Goal: a band gap of 0.719 eV ± 0.040 eV among 10 crystals of space group P-43m that contain selenium. Candidates are calculated one by one (WC, SIESTA 5.4.2).

The table gives the known mean atomic mass for every candidate.

\begin{tabular}{lr}
\hline
candidate & mean atomic mass (u) \\
\hline
Cd4SeS3 & 78.10 \\
Mg3CdSe4 & 62.65 \\
Cd3HgSe4 & 106.71 \\
Hg4SeS3 & 122.19 \\
VCu3Se4 & 69.68 \\
Cd4Se3S & 89.83 \\
CdHg3Se4 & 128.76 \\
Zn3CdSe4 & 78.05 \\
Hg4Se3S & 133.92 \\
ZnCd3Se4 & 89.81 \\
\hline
\end{tabular}

Among crystals of space group P-43m that contain selenium, a higher mean atomic mass has mostly gone with a smaller band gap in earlier results, and the choice follows this.

Start with Cd3HgSe4: 0.176 eV.

The result is too low. ZnCd3Se4, with the lower mean atomic mass of 89.81 u, follows and gives 0.719 eV.

This is the crystal sought. The search took two runs.